**Screening crystals that contain indium for a target Fermi velocity**

I want to find, among 14 crystals that contain indium, one with a Fermi velocity of 3.46 ×10⁵ m/s, within 0.30 ×10⁵ m/s. I compute the candidates one after another with PBEsol in Quantum ESPRESSO. The table below lists the mean nearest-neighbour distance of each candidate, taken from earlier calculations.

| candidate | mean nearest-neighbour distance (Å) |
|---|---|
| InNiPd2 (F-43m) | 2.67 |
| TaInNi2 (Heusler) | 2.64 |
| InBi (P4/nmm) | 3.13 |
| InAgPt2 (P4/mmm) | 2.82 |
| TiIn2 (I4/mmm) | 2.93 |
| YInAg2 (Heusler) | 2.98 |
| InAg (Fd-3m) | 2.97 |
| InPd3 (Cu3Au type) | 2.81 |
| TiInRh2 (Heusler) | 2.71 |
| InAuSn (half-Heusler) | 2.85 |
| ScInNi2 (Heusler) | 2.68 |
| In2Pb (antifluorite) | 3.13 |
| InAgSe2 (P3m1) | 2.58 |
| HfInAu2 (Heusler) | 2.89 |

Among crystals that contain indium, a larger mean nearest-neighbour distance has mostly gone with a higher Fermi velocity in earlier results. I let this guide my choice. The first candidate is In2Pb, which gives 7.74 ×10⁵ m/s. The last value is too high. I continue with InAuSn, whose mean nearest-neighbour distance of 2.85 Å is smaller, and get 10.90 ×10⁵ m/s. The result for InAuSn went against the expected direction, so the mean nearest-neighbour distance is not all that matters. I carry on with the search. Since the result exceeds the target, I choose InAgSe2, with a smaller mean nearest-neighbour distance of 2.58 Å. It yields 2.89 ×10⁵ m/s. I estimate with a straight line through the last two results that the target lies at a mean nearest-neighbour distance of about 2.60 Å. The nearest remaining candidate, TaInNi2 (2.64 Å), gives 3.63 ×10⁵ m/s. That matches the target of 3.46 ×10⁵ m/s within the tolerance, and I stop after four runs.